**Finding the biaxial strain in the (0001) plane at which GaAlN2 (P3m1) reaches a given mean nearest-neighbour distance**

Consider GaAlN2 (P3m1). Calculations with PET-MAD-S 1.6 in UPET are used to find the biaxial strain in the (0001) plane at which its mean nearest-neighbour distance equals 1.923 Å, to within 0.002 Å. In this exercise the calculations can be carried out only at the settings -2, -1, 0, +1 and +2 %, so the answer must be chosen from among these values.

We begin at 0 % and obtain 1.910 Å. So far the value is too low. Since stretching a crystal usually moves its atoms apart, the next setting should lie on the side that corrects this, and we therefore try +2 %, which gives 1.924 Å.

That is close enough to 1.923 Å to meet the tolerance, and the search is therefore finished. An interpolation between the runs places the exact value of 1.923 Å at about +1.86 %.